Among 13 crystals of four elements, we look for an effective hole mass of 0.678 mₑ. Anything within 0.050 mₑ will do. The effective hole mass comes from r2SCAN calculations in VASP, done for one candidate after another. Keep in mind where the structures come from. They were relaxed earlier with LDA. We already know the band gap of every candidate from earlier calculations. Here they are.

```
candidate  structure  band gap (eV)
AlIn3B2N6       P31m            1.3
LaSc2BiO6      P-3m1            1.8
Sc2AlGaO6      P-6m2            4.0
Sr2HfTiO6       P4/m            3.0
YGaBiN3         P3m1            0.8
MgZnSn2O6         R3            2.9
Mg6ZnCdS8       Cmmm            1.5
YScAlN3         Imm2            0.9
Ca2TaBiO6       I4/m            2.8
AlGa5AsP5         Cm            0.8
TaMnAlCo       F-43m            0.5
NbAlPb2O6       Pmm2            1.7
SnPbBi2O6         R3            2.5
```

For crystals of four elements, past results show a trend. When the band gap is larger, the effective hole mass is mostly larger as well. We let this guide the search.

First up: LaSc2BiO6. We get an effective hole mass of 1.524 mₑ. Too high, so the next pick has a smaller band gap. That is TaMnAlCo, at 0.5 eV, and it comes out at 0.659 mₑ. That is our crystal. In total we made two runs.